## Biaxial strain in its plane as a control on the minimum direct gap of WMoS4 (single layer)

The study seeks the biaxial strain in its plane at which WMoS4 (single layer) has a minimum direct gap of 2.124 eV, within 0.020 eV. We run HSE06 in VASP 6.6.1 to find it. We take the crystal structures as relaxed with PBEsol and do not relax them again. Runs are available at 0, +1, +2 and +4 % and at no other setting.

The first run, at 0 %, gives 2.372 eV. With the first run at an end setting already too high, the search continues in the one direction left open. It tries +1 % and obtains 2.248 eV.

The linear estimate from the last two runs points to about +2.0 %, so we run at +2 %, the closest available setting. It yields 2.121 eV. This is within the tolerance, so the search ends.